Target volume per atom within a set of crystals of two elements

Using PBE in VASP 6.6.1, we calculate the volume per atom of 12 crystals of two elements one by one until one reaches 30.8 Å³ within 1.0 Å³. Each candidate's mean atomic mass is known beforehand:

```
candidate    structure  mean atomic mass (u)
Li3H2           Cmc2_1                  4.57
SiC4             P-3m1                 15.23
ScS               Cmmm                 38.51
Ta2Si           P6/mmm                129.99
NaSr2           I4/mmm                 66.08
PC               P-3m1                 21.49
In3As             Cmmm                104.85
HgSe       zinc blende                139.78
Ta4H3            I-43d                103.83
LiMo2             Pmma                 66.28
SbI2            rutile                125.19
Mg3O2            P-3m1                 20.98
```

The choice is guided by earlier results for crystals of two elements: there, a higher mean atomic mass mostly means a larger volume per atom.

The first calculation, for SiC4, gives 13.2 Å³. The value falls short, so we choose a higher mean atomic mass. LiMo2, with 66.28 u, gives 19.6 Å³. Below target. The next candidate, Ta4H3, has a higher mean atomic mass of 103.83 u and gives 11.5 Å³. With Ta4H3, the value moved away from the target despite the guide, so mean atomic mass does not account for everything. Further candidates follow. Since the value is too low, we pick HgSe, whose mean atomic mass is higher at 139.78 u. The result is 30.8 Å³. This is the crystal that was looked for, and the search ends.